**Nb4Se3S (P-6m2): choosing the pressure to reach a target mean nearest-neighbour distance**

The question here is at which pressure the mean nearest-neighbour distance of Nb4Se3S (P-6m2) reaches 2.52 Å, within 0.01 Å. We answer it with PET-OMat-S calculations in UPET 0.3.1. Only the settings 0, 5, 10 and 15 GPa can be computed, and the search is restricted to these values.

We start at 0 GPa and obtain 2.58 Å.

The result so far is too high, and pressure usually brings the atoms closer together. On that basis the search continues with 5 GPa, which returns 2.55 Å.

A linear estimate from the last two runs puts the target near 10.0 GPa. We run at 10 GPa, the closest setting available, and get 2.54 Å.

We need to go further in the same direction, and 15 GPa gives 2.52 Å.

Since this is within the tolerance, we stop here.